Here we search for the strain along [100] under uniaxial stress that gives SiO2 (C222_1) a band gap of 5.37 eV, within 0.01 eV. Each run is a calculation with LDA in GPAW. A different method, PBEsol, was used earlier to relax the crystal structures. Only the settings -2, -1, 0, +1 and +2 % can be used for the runs, so we have to pick from this list.

At +1 %, the first calculation gives 5.40 eV. That is too high, and one run alone does not tell us which way to go, so we make a second run at 0 %. It gives 5.41 eV.

The last step went the wrong way, so the next run is at +2 %, on the other side. It gives 5.37 eV. This result is within the tolerance, and we are done after three runs.

Here are all the runs from this walkthrough, shown in the order we ran them.

| strain (%) | band gap (eV) |
|---|---|
| 1 | 5.40 |
| 0 | 5.41 |
| 2 | 5.37 |